Which of 9 crystals that contain strontium has a formation energy of -1.862 eV/atom, within 0.100 eV/atom? The formation energy is calculated for one candidate at a time, with PBEsol in VASP 6.6.1. Earlier calculations give the volume per atom of each candidate. The table lists them.

| candidate | structure | volume per atom (Å³) |
|---|---|---|
| BaSrHfTiO6 | P4/nmm | 13.2 |
| BaSrZrTiO6 | Pmmm | 13.3 |
| Sr2FeH6 | Fm-3m | 11.0 |
| Sr2CdOsO6 | Fm-3m | 13.8 |
| SrCa | P4/mmm | 46.3 |
| Sr3SbP | Pmm2 | 39.9 |
| SrZn2As2 | P4/nmm | 20.7 |
| SrTiO3 | R-3c | 11.8 |
| Sr2Au3PdGe4 | Ibam | 20.6 |

For crystals that contain strontium, earlier results help. When the volume per atom is larger, the formation energy is mostly higher as well. The choice follows this trend.

The search begins with BaSrZrTiO6. It gives -3.299 eV/atom. That is too low. So a crystal with a larger volume per atom comes next: SrZn2As2, whose volume per atom is 20.7 Å³. It gives -0.494 eV/atom. By a straight line through the last two points, the target needs a volume per atom near 17.1 Å³. Sr2CdOsO6 is closest, at 13.8 Å³, and gives -1.841 eV/atom. Close enough. This is the crystal with a result near -1.862 eV/atom, and no more candidates are needed.